The question here is which of 8 sheets that contain magnesium has an ionisation energy of 6.3 eV, within 0.1 eV, where the ionisation energy is calculated with rev-vdW-DF2 in VASP 6.6.1 one candidate at a time.

The table below collects the mean nearest-neighbour distance for every candidate, taken from earlier calculations.

| candidate | form | mean nearest-neighbour distance (Å) |
|---|---|---|
| Mg3ICl5 | single layer | 2.552 |
| MgZnI4 | 2 layers | 2.880 |
| MgSn2O3 | single layer | 2.115 |
| MgIn2Se4 | 2 layers | 2.596 |
| MgCl2 | 4 layers | 2.507 |
| Mg2Al2Se5 | 2 layers | 2.475 |
| MgSnO2 | 3 layers | 2.064 |
| MgSnP2S6 | single layer | 2.195 |

To pick candidates, we rely on what earlier results for sheets that contain magnesium show: those with a larger mean nearest-neighbour distance mostly also have a higher ionisation energy.

The search begins with Mg2Al2Se5, at 5.1 eV.

Below target. The next choice is MgZnI4, with a larger mean nearest-neighbour distance of 2.880 Å. Its result is 6.4 eV.

This crystal meets the tolerance, and the search closes after two runs.